Using PBE in VASP 6.6.1, we search for the pressure at which the lattice parameter a of Al (fcc) equals 4.039 Å to within 0.007 Å. The only settings at which we can run the calculation are 0, 2.5, 5 and 10 GPa.

Starting at 10 GPa, we obtain 3.905 Å. We know that pressure usually shortens the lattice parameters. With the current value too low, this points us toward 2.5 GPa, and the run there gives 3.999 Å. The straight line through the two most recent runs crosses the target at about -0.7 GPa. Taking the closest available setting, 0 GPa, we find 4.039 Å. This meets the target of 4.039 Å within the tolerance, which brings the search to an end.